# Matching a prescribed maximum zone-centre phonon frequency without LO shift within a set of crystals that contain silver

To find which of 13 crystals that contain silver reaches a maximum zone-centre phonon frequency without LO shift of 175.8 cm⁻¹ within 7.0 cm⁻¹, the candidates are calculated one by one with PET-OMat-S in UPET 0.3.1.

Already known for all candidates, the mean atomic mass is collected in the table below.

| candidate | mean atomic mass (u) |
|---|---|
| La2Ag17 (R-3m) | 111.1 |
| In4AgAu (P4/mmm) | 127.4 |
| LiScAg2Cl6 (Fm-3m) | 48.0 |
| MnCoAgGe (F-43m) | 73.6 |
| CoCuAgMo (F-43m) | 81.6 |
| TiAgRu2 (I-4m2) | 89.5 |
| CuAg2Ir3 (P3m1) | 142.7 |
| LiAlAgAu (F-43m) | 84.7 |
| Ta5Ag3 (C2/m) | 153.5 |
| Al2NiAg (C2/m) | 55.1 |
| TaAl2Ag (I4/mmm) | 85.7 |
| GdAgHgPt (F-43m) | 165.2 |
| CuAgSnBi (P3m1) | 124.8 |

Within crystals that contain silver, earlier results show that the maximum zone-centre phonon frequency without LO shift is mostly lower where the mean atomic mass is higher. This tendency guides the selection. A first calculation for Al2NiAg yields 319.3 cm⁻¹. Too high a result points to a higher mean atomic mass, and In4AgAu, at 127.4 u, is calculated next, yielding 132.8 cm⁻¹. Linear estimation from the last two results gives a mean atomic mass of about 110.7 u. Of the remaining crystals, La2Ag17, at 111.1 u, lies nearest, and it yields 198.2 cm⁻¹. Drawing a straight line through the last two results places the target near a mean atomic mass of 116.7 u. The closest remaining candidate is CuAgSnBi, with 124.8 u, which yields 173.2 cm⁻¹. Here the tolerance is met, and this crystal is the one that was looked for.